Finding the biaxial strain in the (001) plane that gives InCu7O4 (C2/m) a target volume per atom

Calculations with PBEsol in the unnamed code are used to find out at which biaxial strain in the (001) plane the volume per atom of InCu7O4 (C2/m) equals 13.870 Å³, to within 0.005 Å³. The set of settings for which runs can be carried out is fixed to 0, +0.75, +1.5 and +2.25 %.

The starting point is +0.75 %, and the result there is 13.905 Å³. The current result is too high. Since stretching a crystal usually gives it more volume, the next setting is chosen on the side that corrects this, which is 0 %. It gives 13.871 Å³. With this result inside the tolerance, the workflow stops, having used two runs in total.